Finding the share of Be replaced by Zn that gives BeS (zinc blende) the wanted lattice parameter a

This search looks for the share of Be replaced by Zn that gives BeS (zinc blende) a lattice parameter a of 5.1422 Å, within 0.0300 Å. All runs use PBE in VASP. Only a fixed set of settings is available for runs, namely 0, 25, 50, 75 and 100 %.

At 0 %, the first calculation gives 4.8760 Å. With the first run at one end of the range and its value too low, the remaining choices all lie on one side. Running 50 % gives 5.1617 Å. That lands within the tolerance, so we are done after two runs.